Finding the biaxial strain in the (110) plane that gives Ta2Cd2O7 (Fd-3m) a wanted band gap

The task: find the biaxial strain in the (110) plane at which Ta2Cd2O7 (Fd-3m) has a band gap of 1.955 eV, to within 0.020 eV. Each run is a PBEsol calculation in VASP. Only the settings 0, +1.5, +3 and +4.5 % are available for runs.

We start at 0 % and get 2.000 eV. The first result, taken at an end of the range, was too high. That leaves settings on one side only, so we go on with +3 %, which yields 1.714 eV. The target lies between the results at 0 % and +3 %, so we try +1.5 %, which lies between them. It gives 1.877 eV. Neither 0 % nor +1.5 % lands within the tolerance, although their results lie on either side of 1.955 eV. Of the two, 0 % comes closest, with 2.000 eV. Linear interpolation suggests the target would be met at about +0.5 %.

The runs described above appear below in the same order as they were made.

```
strain (%)  band gap (eV)
0                   2.000
3                   1.714
1.5                 1.877
```